# Picking a crystal by its density among crystals that contain tellurium

Which of these 14 crystals that contain tellurium has a density of 8.116 g/cm³, within 0.200 g/cm³? We calculate the density one candidate at a time with PBE in VASP.

We already have the mean atomic mass of each candidate, shown below.

```
candidate,structure,mean atomic mass (u)
CdHg6Te5Se2,R3m,150.85
Cd4TeS3,Amm2,84.18
NbAu3Te2S2,Cmm2,125.39
TlBiTeSe,P4/mmm,154.98
GeSnTe2O2,Cmmm,79.76
BiSb3Te3Se3,Cm,119.40
Mg2TeS,Cm,52.07
Zn2CdTe3,Cm,104.33
MgTe,zinc blende,75.95
BeCd2HgTe4,Pm,118.10
BiTe,rock salt,168.29
Cd5TeSeS3,Imm2,86.48
Ga3In3TeSe5,Pm,89.67
YBiTeO2,I4mm,91.50
```

Among crystals that contain tellurium, a higher mean atomic mass has mostly gone with a higher density in earlier results. That guides which candidate we try. The first candidate is MgTe, and its density comes out as 3.661 g/cm³. Too low. We move to a higher mean atomic mass and take BiTe, with 168.29 u, which gives 8.124 g/cm³. The search stops with this crystal, since it is the one we were looking for.